# Finding the biaxial strain in the (001) plane that gives Cu3AgO2 (Cmce) the required strain normal to the plane

We want the biaxial strain in the (001) plane at which Cu3AgO2 (Cmce) has a strain normal to the plane of -2.140 %, to within 0.400 %. The runs below use r2SCAN in VASP. Keep in mind that the calculations are available at -2, -1, +1 and +2 % and at no other settings.

At -2 %, the result is 3.490 %.

At this point the result is too high. It is known that a crystal that is stretched in a plane usually gets thinner across it. Following that, the next run uses +1 %, and the value there is -2.017 %. That meets the target within the tolerance, which ends the search after two runs.